Calculations with r2SCAN+rVV10, run in VASP, are used to find the strain along [11-20] under uniaxial stress at which MoTe2 (P6_3/mmc) has a transverse strain of −0.33 % to within 0.05 %. The choice of setting is confined to -2, -1, +1 and +2 %.

Starting at −1 % gives 0.20 %.

So far the value is too high. It is known that a crystal that is stretched in one direction usually shrinks across it. Accordingly, +2 % is tried next and gives −0.46 %.

A straight line through the last two runs reaches the target at about +1.4 %. The nearest available setting is +1 %, which gives −0.23 %.

Neither +1 % nor +2 %, adjacent among the available settings, lands within the tolerance of the target value, though −0.33 % lies between their results. Closest: +1 %, giving −0.23 %. Interpolating linearly gives roughly +1.4 %.